Among 13 crystals of space group P4/mmm that contain molybdenum, one with a c-axis phonon-limited resistivity at 300 K of 35.94 μΩ cm, within 1.00 μΩ cm, is sought. Candidates are calculated one at a time with PBEsol in the unnamed plane-wave code. Each candidate's Fermi velocity is known from earlier calculations and appears in the following table.

| candidate | mean Fermi velocity (×10⁵ m/s) |
|---|---|
| NbVMo2 | 6.837 |
| NbMo3 | 7.188 |
| Ti2NiMo | 2.944 |
| NbAlMo2 | 3.614 |
| CuMo | 5.655 |
| NbWMo2 | 7.311 |
| Rh2WMo | 7.157 |
| Ti2GaMo | 3.662 |
| Ta3Mo | 5.482 |
| Co2RuMo | 3.294 |
| V3Mo | 3.800 |
| TiAlMo2 | 3.891 |
| Cu2RuMo | 3.550 |

Among crystals of space group P4/mmm that contain molybdenum, a higher Fermi velocity mostly goes with a lower c-axis phonon-limited resistivity at 300 K, according to earlier results. The choice of candidate follows this. First up is NbAlMo2, with a result of 29.91 μΩ cm. The value falls short, so the next candidate has a lower Fermi velocity: Co2RuMo (3.294 ×10⁵ m/s), giving 9.47 μΩ cm. Co2RuMo goes the wrong way, which shows that Fermi velocity is not all that matters. The search continues from here. Since the value is too low, Ti2NiMo follows, with its lower Fermi velocity of 2.944 ×10⁵ m/s. The result is 36.11 μΩ cm. This crystal is the one that was looked for, so the search ends here.